We sought the strain along [010] under uniaxial stress at which the density of Al2In2AsN3 (Cm) reaches 5.455 g/cm³ to within 0.005 g/cm³, using PBEsol calculations in VASP. Runs are available at -2.4, -1.2, 0, +1.2 and +2.4 % and at no other settings.

The search started at 0 %, where the value obtained was 5.440 g/cm³. The current result was too low, and given that stretching a crystal usually lowers its density, the appropriate next setting was -2.4 %. This run returned 5.488 g/cm³. A linear estimate based on the last two runs places the target near -0.7 %. We therefore calculated at -1.2 %, the closest available setting, and obtained 5.464 g/cm³. No setting met the tolerance. The target of 5.455 g/cm³ lies between the results for -1.2 % and 0 %, which are neighbouring settings, but neither result is close enough. The nearer of the two is -1.2 %, with 5.464 g/cm³, and linear interpolation between them places the target at about -0.7 %.